# Picking one of the crystals of space group P3m1 by its elastic constant C44

Which of 12 crystals of space group P3m1 has an elastic constant C44 of 75.73 GPa, within 3.00 GPa? To find out, we calculate the elastic constant C44 for one candidate after another with LDA in VASP.

Earlier calculations already give the mean nearest-neighbour distance of each candidate, as listed in the table below.

| candidate | mean nearest-neighbour distance (Å) |
|---|---|
| B6Sb5As | 2.20 |
| Al2GaInN4 | 1.92 |
| Al3AsP2 | 2.37 |
| GaAlN2 | 1.90 |
| YScGaN3 | 2.22 |
| Ni2PdPtSi2 | 2.30 |
| HfSeS | 2.55 |
| Sc2Al3GaN6 | 2.08 |
| Ga3As2N | 2.18 |
| Zn2TeSe | 2.47 |
| GaBSb2 | 2.36 |
| HfSiC2 | 1.93 |

The choice is guided by a pattern seen in earlier results for crystals of space group P3m1: a larger mean nearest-neighbour distance mostly comes with a lower elastic constant C44.

For HfSiC2, the first candidate, the calculation yields 45.94 GPa. Because the result is too low, we choose GaAlN2 next, whose mean nearest-neighbour distance of 1.90 Å is smaller. Its value is 100.93 GPa. The target lies below this value. The next crystal should have a larger mean nearest-neighbour distance, and Al2GaInN4, at 1.92 Å, is chosen. Its result is 77.02 GPa. With this result the search is complete, as this crystal is the one we set out to find.